Candidates among crystals that contain barium for a required formation energy

For 13 crystals that contain barium, the formation energy is computed one by one with PBE using VASP, until a value of -0.791 eV/atom within 0.100 eV/atom is found. Values of the volume per atom are available for all candidates from earlier calculations. They are set out in the following table.

| candidate | structure | volume per atom (Å³) |
|---|---|---|
| BaZnSeO | Pm | 23.48 |
| Ba3CaNb2O9 | P6_3/mmc | 15.92 |
| Ba3Mg2Bi3 | P-4m2 | 40.12 |
| BaZnFeAs2 | Pnma | 22.52 |
| Ba2Ti4SnPbO12 | Amm2 | 14.43 |
| Ba2Sr2Zr3HfO12 | P-1 | 14.58 |
| Ba2MnAsP | Cmc2_1 | 30.26 |
| BaSrTaInO6 | F-43m | 14.45 |
| BaTi2SnO6 | P4mm | 13.88 |
| Ba2LaTi3O8 | P4/mmm | 13.61 |
| Ba3CaBr8 | Pm-3m | 36.90 |
| BaLaAl2Ge2 | Pmm2 | 26.00 |
| BaSr2Sn3O9 | P-3m1 | 14.14 |

The choice is guided by earlier results for crystals that contain barium, in which the formation energy is mostly higher where the volume per atom is larger.

Starting with BaTi2SnO6, the result is -2.672 eV/atom.

Too low a value calls for a larger volume per atom, and Ba2MnAsP, with 30.26 Å³, is calculated next, yielding -0.801 eV/atom.

The target, -0.791 eV/atom, is met by this crystal, which is therefore the one sought.